The aim is to find the strain along [0001] under uniaxial stress that brings the minimum direct gap of AlGa2InO6 (R3) to 2.92 eV, within a tolerance of 0.01 eV. The calculations are carried out with PBE in VASP. Structural relaxation was carried out separately, with PBEsol, before the present calculations. The accessible settings are limited to -3, 0, +1.5 and +3 %, and the answer is therefore confined to these values.

Starting at 0 %, the calculation yielded 2.81 eV.

As the value is too low and the direction is not yet known, a second point was calculated at −3 %. The result was 2.92 eV.

The result agrees with the target of 2.92 eV within the tolerance, so no further runs are needed. The search took two runs.